The share of Te replaced by S that gives Cd4Te3Se (Amm2) a chosen lattice parameter b

The task is to find a share of Te replaced by S for Cd4Te3Se (Amm2). At that share of Te replaced by S, the lattice parameter b should be 8.8017 Å, within 0.0500 Å. Calculations with r2SCAN in VASP 6.6.1 answer this. The settings at which a calculation may be performed are restricted to 0, 33.3, 66.7 and 100 %.

The first result is 9.1350 Å. It comes from the run at 0 %. The first value was too high. It came from a setting at the end of the range. Every other setting lies on the same side. We try 33.3 % and get 8.8988 Å. The result came closer to the target. The next run moves further, to 100 %. It yields 8.4150 Å. The results at 33.3 % and 100 % bracket the target. A run at 66.7 % lies in between. It gives 8.6625 Å. No setting meets the target of 8.8017 Å. The target lies between the results for 33.3 % and 66.7 %. These two settings are neighbours. Neither result is within the tolerance. The closest is 33.3 %, at 8.8988 Å. A straight line between the two results reaches 8.8017 Å at about 47 %.